## Matching a target formation energy among crystals that contain cadmium

To find which of 10 crystals that contain cadmium came to a formation energy of -0.182 eV/atom, within 0.040 eV/atom, candidates were calculated singly in the unnamed code with r2SCAN.

Values of mean nearest-neighbour distance from earlier calculations were available for all candidates and are given below.

| candidate | structure | mean nearest-neighbour distance (Å) |
|---|---|---|
| CdSnAsP | Cc | 2.5622 |
| Ga4CdBi4S | R3m | 2.6455 |
| TiCdN2 | P3m1 | 2.0901 |
| Mg2Cd3Te5 | R3m | 2.8184 |
| MnCd4Te4Se | R3m | 2.7551 |
| CdPtTeSe | P4/mmm | 2.7895 |
| CdAg5Ge2 | Pmm2 | 2.8584 |
| Zn2Cd3Sn3O8 | C2 | 2.0463 |
| Cd4HgTe4Se | R3m | 2.7828 |
| CdCu2SnO4 | P312 | 1.9126 |

The search was guided by a trend seen earlier for crystals that contain cadmium: where the mean nearest-neighbour distance was larger, the formation energy was mostly higher as well. The calculation for CdAg5Ge2, the starting candidate, gave 0.123 eV/atom. To bring the value down, Ga4CdBi4S was calculated next, its mean nearest-neighbour distance being 2.6455 Å and thus smaller. The result was -0.158 eV/atom. Ga4CdBi4S met the target with -0.158 eV/atom, after two runs.